# Adjusting biaxial strain in its plane to reach a target mean nearest-neighbour distance for WS2 (single layer)

Which biaxial strain in its plane gives WS2 (single layer) a mean nearest-neighbour distance of 2.424 Å, within 0.001 Å? Each run is a MACE-MPA-0 calculation in MACE 0.3.16. The available settings are 0, +0.5, +1 and +2 %, and no runs can be made at other values.

Run 1 at 0 % yields 2.420 Å. So far the result is too low. Because stretching a crystal usually moves its atoms apart, the search moves to +1 %. The result there is 2.427 Å. On a straight line through the last two runs, the target falls at about +0.57 %. The run at +0.5 %, closest to that, gives 2.424 Å. This meets the target within the tolerance, and no further runs are needed.